Out of 10 crystals that contain arsenic, the aim was to find one with a band gap of 0.43 eV, allowing 0.10 eV. Candidates were calculated one after another with r2SCAN+D4 in VASP. We took the crystal structures as previously relaxed with PBE.

The mean atomic mass of each candidate was already known and was listed in the table below.

| candidate | structure | mean atomic mass (u) |
|---|---|---|
| Ga2InSb2As | P3m1 | 95.5 |
| Mg2As2O7 | C2/m | 28.2 |
| GaInAsP | P3m1 | 72.6 |
| GaIn4As2N3 | R3m | 72.1 |
| Ga3Sb2As | P3m1 | 87.9 |
| AlGaAsN | P3m1 | 46.4 |
| GaIn3As2P2 | P-4m2 | 78.2 |
| Li3AsO4 | Pmn2_1 | 20.0 |
| Ga3AlAs4 | P3m1 | 67.0 |
| GaBSbAs | Pmm2 | 69.3 |

Among crystals that contain arsenic, earlier results showed that the band gap was mostly smaller where the mean atomic mass was higher. The search followed this trend. Starting with Mg2As2O7, we found a band gap of 3.70 eV. Being too high, the result led to the choice of GaInAsP, a crystal with a higher mean atomic mass of 72.6 u, which yielded 0.50 eV. This crystal met the target within the tolerance, and the search ended after two runs.